### How to search crystals that contain hafnium for a target formation energy

We have 9 crystals that contain hafnium, and we want to find one with a formation energy of −0.57 eV/atom, within 0.09 eV/atom. The formation energy is calculated with PBE in VASP, one candidate at a time.

Earlier calculations give us the mean nearest-neighbour distance of every candidate. These values are collected in the following table.

```
candidate,mean nearest-neighbour distance (Å)
Hf2TiNbO8 (P-4m2),2.02
HfCoSi4 (Amm2),2.47
Zr3HfSi8 (C222),2.66
MgHfCu2Te4 (I-4),2.66
ZrHfGe2O8 (I-4),1.85
Hf3Si3N8 (Pm),1.83
Hf2CuPt (P4/mmm),2.83
HfGeN2O (Cc),1.84
HfNiPtSi2 (I-4m2),2.44
```

Let us use what is already known about crystals that contain hafnium. For these crystals, earlier results show that a larger mean nearest-neighbour distance mostly comes with a higher formation energy, and this helps us decide which candidate to try. First we take HfGeN2O, for which the formation energy is −1.28 eV/atom. Since the value is too low, a crystal with a larger mean nearest-neighbour distance is chosen next. This is Hf2TiNbO8, with 2.02 Å, and it gives −3.06 eV/atom. Against our expectation, Hf2TiNbO8 lands further from the target. This reminds us that the mean nearest-neighbour distance is not the whole story. We carry on with the search. Since the value is too low, a crystal with a larger mean nearest-neighbour distance is chosen next. This is Hf2CuPt, with 2.83 Å, and it gives −0.57 eV/atom. This matches the target of −0.57 eV/atom, so this crystal is the one we were looking for. The search took three runs.